**Volume per atom of WMo3Se8 (Pmm2) as a function of share of Mo replaced by Hf**

Using PBE+D3(BJ) in GPAW 26.7.0, runs at several settings of the share of Mo replaced by Hf are made until the volume per atom of WMo3Se8 (Pmm2) lies within 0.200 Å³ of 22.790 Å³. Calculations are available only at 0, 33.3, 66.7 and 100 %.

The search begins at 33.3 %, with a result of 20.598 Å³. Being below the target, this result alone does not show which way to move. A run at 66.7 % gives 21.650 Å³. This step was in the right direction but too short. Continuing to 100 % gives 22.886 Å³. The result lies within the tolerance, so the search stops here.